This section looks for the biaxial strain in the (001) plane at which SrSiO3 (cubic perovskite) has a band gap of 5.252 eV. A deviation of 0.009 eV is allowed. The calculations use TASK in GPAW. The crystal structures had been relaxed with HSE06 before these calculations. The set of possible settings is -1.5, -1, -0.5 and 0 %, and no others can be run.

A first run is made at -0.5 %. It gives 5.315 eV. The first result is too high. It is not yet clear which way to go. To find out, a run at -1 % follows. It gives 5.379 eV. A linear estimate from the last two runs puts the target near -0.01 %. The closest setting I can use is 0 %. The result there is 5.256 eV. This result is within the tolerance of the target. The search ends here.